We want the volume per atom of PbSe (rock salt) to come to 31.11 Å³, give or take 0.20 Å³, and we look for the share of Se replaced by Te that does this. Each run is a PBEsol calculation in VASP 6.6.1. Our choice is restricted to 0, 25, 50, 75 and 100 %, because these are the only settings at which a run can be done.

The first run, at 100 %, gives 33.42 Å³. With the first run at one end of the range giving too high a value, the search can only continue toward the other end. The next step is 75 %, which yields 32.22 Å³. Drawing a straight line through the last two points, we expect the target at about 52 %. At 50 %, the nearest setting we can use, the result is 30.99 Å³. This is close enough to 31.11 Å³, so the search is complete after three runs.